Using PBEsol in VASP, we calculate the change in volume per atom of 10 silver-doped crystals one after the other until one of them comes within 0.100 % of 1.083 %.

For each candidate, the distance to the site's neighbours from earlier calculations is listed here.

```
candidate	crystal structure	defect	mean distance to neighbours (Å)
MgCd3	P6_3/mmc	Ag-doped, cell of 24 atoms	3.023
ZnHgS2	P3m1	Ag-doped, cell of 32 atoms	2.428
FeNiB2	Amm2	Ag-doped, cell of 24 atoms	2.260
Pd2Si	antifluorite	Ag-doped, cell of 24 atoms	2.518
ZnAlGaO4	Imma	Ag-doped, cell of 28 atoms	2.102
Cd3Hg2Te3Se2	R3m	Ag-doped, cell of 30 atoms	2.699
In2Hg5Te8	I-4m2	Ag-doped, cell of 30 atoms	2.721
Mg4AlSb	R-3m	Ag-doped, cell of 24 atoms	3.095
MgZnSe2	I-42d	Ag-doped, cell of 32 atoms	2.585
Cu3AsS4	P-43m	Ag-doped, cell of 32 atoms	2.446
```

In silver-doped crystals, as earlier results show, the change in volume per atom mostly decreases as the distance to the site's neighbours becomes larger. This served as our guide in the search. The first candidate is Ag-doped Cd3Hg2Te3Se2, and its change in volume per atom comes out as -1.067 %. To bring the value up, we take Ag-doped FeNiB2, which has a smaller distance to the site's neighbours (2.260 Å). This gives 3.813 %. The next candidate is chosen with a straight line through the last two results, which meets the target at a distance to the site's neighbours of about 2.506 Å. This is closest to Ag-doped Pd2Si (2.518 Å), which gives 1.016 %. This is the crystal we were looking for, so the search ends here.